One of 10 crystals that contain lanthanum is to be identified whose maximum zone-centre phonon frequency without LO shift comes to 243 cm⁻¹, within 20 cm⁻¹. The candidates are calculated in turn with PET-MAD-S 1.6 in UPET. For all candidates the mean atomic mass is available in advance. It is listed below.

| candidate | structure | mean atomic mass (u) |
|---|---|---|
| LaYGa4Pt4 | P4mm | 129 |
| LaAl3Cu | I4mm | 57 |
| LaZn | CsCl type | 102 |
| LaScAlN3 | P3m1 | 42 |
| La2CdPd2 | P4/mbm | 121 |
| La2Se2S | P-6m2 | 94 |
| LaPd2Sn | P4/mmm | 118 |
| LaAlO3 | cubic perovskite | 43 |
| LaYNi2Se6 | P4/mmm | 82 |
| La2InAu2Ge | P3m1 | 143 |

In earlier results for crystals that contain lanthanum, the mean atomic mass and the maximum zone-centre phonon frequency without LO shift mostly move in opposite directions, a higher mean atomic mass corresponding to a lower maximum zone-centre phonon frequency without LO shift. This trend directs the search.

For La2InAu2Ge, the first candidate, the calculation gives 165 cm⁻¹.

The value lies below the target. Choosing a lower mean atomic mass, the next candidate is LaYGa4Pt4 at 129 u, giving 240 cm⁻¹.

With this result the search among the crystals is complete, after two runs.